Question: at which pressure does the minimum direct gap of Ga2B2AsN3 (Pmm2) reach 1.1 eV, within 0.1 eV? Calculations with rVV10 in the unnamed code are used to find out. We can set up runs at 0, 1, 2, 3 and 4 GPa and at no other setting.

At 1 GPa the result is 0.9 eV.

Since the value is too low and the trend is unknown, a test run follows at 3 GPa: 0.7 eV.

A straight line through the last two runs reaches the target at about −1.0 GPa. The nearest available setting is 0 GPa, which gives 1.1 eV.

This meets the target of 1.1 eV. Search ends.